# Going through crystals of three elements to hit a chosen minimum direct gap

The question is which of 10 crystals of three elements reaches a minimum direct gap of 1.632 eV, give or take 0.060 eV. Each candidate gets its own LDA calculation in GPAW. Before any of this, the crystal structures were relaxed using r2SCAN+D3(BJ). For guidance, this is the known mean atomic mass of each candidate:

```
candidate            mean atomic mass (u)
WMoS4 (Pmmn)                        68.01
AuBiF4 (Cmmm)                       80.32
H2SeO4 (P2_12_12_1)                 20.71
W4Se7S (R3m)                       110.02
C4S3Cl4 (P-1)                       26.00
H2Se6C7 (P-1)                       37.33
Sn3Se2S4 (C2/m)                     71.37
GaIn3Se4 (P3m1)                     91.26
H4C8N (P-1)                          8.78
MoSeS (P3m1)                        68.99
```

Looking at earlier results for crystals of three elements, we see that a higher mean atomic mass usually comes with a smaller minimum direct gap. That tells us where to look.

First up is WMoS4: 1.526 eV. Since the result is below the target, we pick C4S3Cl4 with its lower mean atomic mass of 26.00 u. That gives 1.646 eV. That's within the tolerance of the target, so we have found our crystal.